For CdS (zinc blende), the shear strain between [110] and [001] is varied until the minimum direct gap equals 1.007 eV within 0.005 eV. Each run is a PBEsol calculation in VASP. Runs are available only at the following settings: 0, +1.5, +3 and +4.5 %.

Starting at +1.5 %, the calculation gives 0.978 eV. Too low. To establish the direction, the next run is at +3 %, which gives 0.946 eV.

From a straight line through the two latest results, the target falls at roughly +0.1 %. The closest available setting is 0 %. It yields 1.008 eV. The result meets the target of 1.007 eV within tolerance. The search ends after three runs.